## The density of states near the Fermi level of crystals of space group P3m1: locating a target value

The question to be answered is which of 9 crystals of space group P3m1 has a density of states near the Fermi level of 0.27 states/eV per atom, within 0.01 states/eV per atom. The density of states near the Fermi level is calculated for one candidate at a time with PBE+D3 in CP2K 2026.2. The crystal structures had been relaxed with PBEsol before these calculations were made. The mean atomic mass of each candidate is already known and is listed below.

| candidate | mean atomic mass (u) |
|---|---|
| AlCuAg2 | 76.6 |
| CuAgSn2 | 102.2 |
| Si3GeSnC3 | 39.0 |
| MgZnCdTe3 | 97.5 |
| CuAgAuSn | 121.8 |
| Al2CuAg | 56.3 |
| In2CuAg | 100.3 |
| SrAl2InSb | 75.6 |
| GaInAsN | 68.4 |

The selection is guided by earlier results for crystals of space group P3m1, in which a higher mean atomic mass mostly accompanies a higher density of states near the Fermi level.

The search is begun with CuAgAuSn, for which 0.38 states/eV per atom is obtained. As the result is too high, MgZnCdTe3 is taken next, its mean atomic mass of 97.5 u being lower. The calculation gives 0.34 states/eV per atom. The linear estimate from the last two results is a mean atomic mass of about 55.0 u. Since Al2CuAg, at 56.3 u, is the closest candidate remaining, it is calculated next, giving 0.27 states/eV per atom. For Al2CuAg, a value of 0.27 states/eV per atom is found, which meets the target. The search is therefore complete after three runs.